### Finding the biaxial strain in the (001) plane at which TaNbAsP (Pmm2) reaches a set in-plane stress

Target for TaNbAsP (Pmm2): an in-plane stress of 3.807 GPa, within 0.500 GPa. I vary the biaxial strain in the (001) plane and calculate each setting with PBE in VASP. Runs are possible at -1.5, -0.75, +0.75 and +1.5 % only, so I have to work with those points.

First run at −0.75 %: −2.658 GPa.
The value so far is too low. Since more stretching needs more tensile stress, I moved to +0.75 %, which gives 2.602 GPa.
The step went the right way but fell short. At +1.5 %, further on, I get 5.120 GPa.
Search finished with no setting inside the tolerance. +0.75 % and +1.5 % sit next to each other and their results enclose 3.807 GPa. The better of the two is +0.75 %, giving 2.602 GPa. A straight line through both results crosses 3.807 GPa at about +1.11 %.